Finding a crystal with a set energy above the bulk among sheets that contain indium

Which of 12 sheets that contain indium has an energy above the bulk of 0.546 J/m², within 0.020 J/m²? Candidates are calculated one at a time, using PBE+D3(BJ) in GPAW. The mean nearest-neighbour distance of every candidate is known from earlier calculations. It is listed below.

| candidate | form | mean nearest-neighbour distance (Å) |
|---|---|---|
| InP | single layer | 2.6762 |
| In2Te3 | single layer | 2.9250 |
| InSb3Te6 | 2 layers | 2.9841 |
| In4Se3S | single layer | 2.6103 |
| In2BiSb | single layer | 2.9794 |
| In2NCl | single layer | 2.1985 |
| AlInS3 | 3 layers | 2.3978 |
| InS | 4 layers | 2.5291 |
| GaInSe3 | single layer | 2.5081 |
| In6Te2Se3S | 2 layers | 2.6608 |
| Ga3InSe4 | single layer | 2.4976 |
| Ga4In2Se3S3 | single layer | 2.4326 |

The choice is guided by earlier results for sheets that contain indium. There, a larger mean nearest-neighbour distance usually means a higher energy above the bulk. The first candidate is InS. Its energy above the bulk comes out at 0.300 J/m². The result is too low. Next is In2Te3, with a larger mean nearest-neighbour distance (2.9250 Å). It gives 0.548 J/m². In2Te3 meets the target with 0.548 J/m². The search took two runs.